This page records a search among 13 crystals of three elements for a minimum direct gap of 2.74 eV (tolerance 0.10 eV). Calculations were done one by one with PBE+D3(BJ) in VASP. The crystal structures were relaxed with PBEsol before these calculations. For each candidate the mean atomic mass is already known and given here.

| candidate | mean atomic mass (u) |
|---|---|
| Hg2P3Cl (C2/c) | 88.26 |
| AlB2N3 (Cmc2_1) | 15.10 |
| GaAlN2 (R3m) | 31.18 |
| BiPO4 (P2_1/c) | 50.66 |
| GeSnO4 (P2_1/c) | 42.56 |
| Ge2SiN4 (R3m) | 32.77 |
| Zn5Se4S (R3m) | 67.48 |
| BaIF (P4/nmm) | 94.41 |
| BaNaBi (P-62m) | 123.10 |
| AlInO3 (P6_3/mmc) | 37.96 |
| AlIn4N5 (C2/m) | 55.63 |
| SnSiO4 (P2) | 35.13 |
| MgGeO3 (R-3) | 28.99 |

The choice follows a trend seen earlier among crystals of three elements, where a higher mean atomic mass mostly goes with a smaller minimum direct gap.

For AlIn4N5, the first one I calculated, the minimum direct gap is 0.95 eV. To bring the value up I chose AlB2N3, with a lower mean atomic mass (15.10 u). It gives 4.39 eV. Linear estimate: mean atomic mass of about 34.54 u. Nearest candidate left: SnSiO4 (35.13 u), result 2.26 eV. A straight line through the last two results puts the target at a mean atomic mass of about 30.62 u. The nearest candidate left is GaAlN2 (31.18 u), and it gives 2.69 eV. This is the crystal I was looking for, so the search ends here.